Among 12 crystals of four elements, a crystal with an effective hole mass of 1.212 mₑ within 0.070 mₑ is sought. The candidates are calculated one after another with PBE in SIESTA 5.4.2. As a starting point, the minimum direct gap of each candidate, as determined in earlier calculations, is shown below.

\begin{tabular}{lrr}
\hline
candidate & structure & minimum direct gap (eV) \\
\hline
Cd5TeSe3S & Imm2 & 0.5 \\
AlGa2TlP4 & Pm & 0.7 \\
ScAl2InN4 & P3m1 & 1.6 \\
Mg2Pb2Te3Se & Fmm2 & 1.4 \\
YScAl2O6 & R32 & 4.0 \\
HfSiSn2O8 & Cmmm & 1.6 \\
Sr2HfSnO6 & P4/m & 3.6 \\
CsLu2AsC & P4mm & 0.8 \\
LuYAl2O6 & I-42m & 3.8 \\
BaSr2Zr3O9 & Cmmm & 3.4 \\
Li16Ta2N8O & R-3 & 3.5 \\
Al3InSb2P2 & R3m & 0.4 \\
\hline
\end{tabular}

The choice of candidates was guided by earlier results for crystals of four elements, according to which those with a larger minimum direct gap mostly show a larger effective hole mass.

A value of 0.464 mₑ is found for the first candidate, Mg2Pb2Te3Se.

The value is too low, and BaSr2Zr3O9, having a larger minimum direct gap of 3.4 eV, is therefore examined. It gives 1.255 mₑ.

The target of 1.212 mₑ is reached within the tolerance, and the search was completed after two runs with this crystal.